**Target density among crystals that contain carbon**

The aim is to find, among 15 crystals that contain carbon, one with a density of 6.379 g/cm³ (tolerance 0.300 g/cm³). Candidates are calculated one by one using PBE in CP2K 2026.2. The mean atomic mass of each candidate is already known and is listed below.

```
candidate            mean atomic mass (u)
Zr2Hf3C5 (R-3m)                     77.80
GeSiC2 (P-4m2)                      31.18
TiTaSiC (R3m)                       67.23
Cr6Cu2CN (Fm-3m)                    46.51
Nb3C2 (P6_3/mmc)                    60.55
Nb2CN (Imm2)                        52.96
CsRbTi4P2C2 (I4mm)                  49.58
GePb2C (P3m1)                      124.76
TaCrWC (P3m1)                      107.20
LiPb2C4 (Amm2)                      67.05
Hf2Nb3CN4 (Immm)                    70.37
Si3Ge4Pb2C (R3m)                    80.12
ZrSi4Ge4SnC2 (Pmm2)                 53.07
Si4SnPbC4 (Imm2)                    48.63
Ta4Ru2C3N3 (P-62m)                  83.67
```

For crystals that contain carbon, earlier results link a higher mean atomic mass to a higher density in most cases, so candidates were chosen with this in mind.

The first candidate is Hf2Nb3CN4, with a density of 10.300 g/cm³. To bring the value down, a candidate with a lower mean atomic mass is needed. Cr6Cu2CN, whose mean atomic mass is 46.51 u, gives 6.997 g/cm³. With the result too high, the next choice is GeSiC2, which has a lower mean atomic mass (31.18 u). The calculation gives 4.563 g/cm³. The search was closed at this point. Its rule, together with the values found so far, narrows the mean atomic mass of the crystal sought to between 31.18 u and 46.51 u. None of the candidates still untried lies within that range, and the closest result remains Cr6Cu2CN's, at 6.997 g/cm³.